## Which biaxial strain in the (0001) plane yields the wanted volume per atom in FePt (R-3m)

At what biaxial strain in the (0001) plane does the volume per atom of FePt (R-3m) reach 13.64 Å³, within 0.03 Å³? Calculations with MACE-MPA-0 in MACE answer this. The available settings are -3, -2, -1 and 0 %. No others can be computed.

At 0 %, the result is 14.05 Å³. The value so far is too high. Since stretching a crystal usually gives it more volume, the next setting is -1 %. It gives 13.89 Å³. Assuming a straight line through the last two runs, the target falls at about -2.6 %. The nearest setting, -3 %, gives 13.57 Å³. The target is crossed somewhere between -3 % and -1 %. A run at -2 % gives 13.73 Å³. Between -3 % and -2 % there is no further setting to try. Their results enclose 13.64 Å³ but lie outside the tolerance. -3 % comes closest, with 13.57 Å³. Interpolating gives roughly -2.6 %.